Matching a target transverse speed of sound within a set of crystals of three elements

Among 12 crystals of three elements, we look for a transverse speed of sound of 3.00 km/s. A deviation of up to 0.10 km/s is accepted. Candidates are calculated one by one with MACE-MPA-0, using MACE 0.3.16.

We already know the mean nearest-neighbour distance of every candidate from earlier calculations. Here they are.

| candidate | structure | mean nearest-neighbour distance (Å) |
|---|---|---|
| SrCa2Te3 | C2/c | 3.21 |
| ZrTi5O6 | P-62m | 2.07 |
| YBO3 | cubic perovskite | 1.90 |
| TaNiO4 | Cmmm | 1.98 |
| MnCdO2 | R3m | 2.11 |
| Cs2TeSe2 | Cmc2_1 | 3.05 |
| TaSiC2 | P6_3mc | 1.94 |
| FeCoPt | C2/m | 2.61 |
| MgHf2O5 | Cmcm | 2.03 |
| Al2CuRu | Cmme | 2.56 |
| Cr3AlN | Pm-3m | 2.08 |
| Zr4C3N | Pm-3m | 2.34 |

In crystals of three elements, mean nearest-neighbour distance and transverse speed of sound mostly move in opposite directions: a larger mean nearest-neighbour distance goes with a lower transverse speed of sound. Earlier results show this, and we use it here. The first candidate is Zr4C3N. Its transverse speed of sound comes out at 5.33 km/s. Too high. We move to a larger mean nearest-neighbour distance and pick SrCa2Te3, whose mean nearest-neighbour distance is 3.21 Å. This gives 2.26 km/s. A straight line through the last two results puts the target at a mean nearest-neighbour distance of about 3.00 Å. Of the remaining candidates, Cs2TeSe2 comes nearest (3.05 Å). It gives 1.15 km/s. The result for Cs2TeSe2 moved away from the target. This goes against the rule of thumb. So mean nearest-neighbour distance is not all that counts. The search goes on. Since the result is too low, we choose a crystal with a smaller mean nearest-neighbour distance. This is Al2CuRu, at 2.56 Å. Its result is 2.99 km/s. This crystal meets the target of 3.00 km/s. The search ends after four runs.